Which biaxial strain in the (010) plane brings the density of FeNiPdPt (Pmmm) to 13.16 g/cm³ within 0.02 g/cm³? Runs with PBEsol in VASP answer this. Calculations exist for -1.5, -0.75, 0, +0.75 and +1.5 % and for no other settings.

Starting at −1.5 % yields 13.42 g/cm³. The current value is too high, and stretching a crystal usually lowers its density. We therefore try 0 % and get 13.24 g/cm³. The linear estimate is about +0.67 %. We use +0.75 %, the nearest setting, and obtain 13.16 g/cm³. That matches 13.16 g/cm³ within the tolerance, and the search is done.

The runs appear below in the order in which they were done.

```
strain (%)  density (g/cm³)
−1.5                  13.42
0                     13.24
0.75                  13.16
```